## Tuning the transverse strain of NbN (WC type) through the strain along [0001] under uniaxial stress

The aim of this part of the work was to locate the strain along [0001] under uniaxial stress for which the transverse strain of NbN (WC type) equals 0.195 % within a tolerance of 0.020 %. The calculations were carried out with PBE in VASP. Since runs are possible only at -1, -0.5, +0.5 and +1 %, the answer is restricted to these values.

An initial calculation at -0.5 % yields 0.092 %. It is known that a crystal that is stretched in one direction usually shrinks across it. As the current result was too low, this pointed to -1 % as the next setting, and the run there gave 0.186 %. This is close enough to the target of 0.195 % to fall within the tolerance, which ended the search.